Locating the biaxial strain in the (0001) plane at which MgZn7Se2S6 (P3m1) attains a required in-plane stress

This section describes a search for the biaxial strain in the (0001) plane at which the calculated in-plane stress of MgZn7Se2S6 (P3m1) equals -4.431 GPa within 0.400 GPa. All runs used PET-OMat-S as implemented in UPET. Runs are available at -3, -1.5, +1.5 and +3 % and at no other settings.

A calculation at +3 % gives a value of 3.523 GPa. Because more stretching needs more tensile stress, a result that is too high points towards +1.5 %. The calculation at that setting gives 1.852 GPa.

A linear estimate based on the last two points places the target near -4.1 %. We therefore ran at -3 %, the closest setting available, and obtained -4.287 GPa. With the target of -4.431 GPa now matched within the tolerance, the search ends after three runs.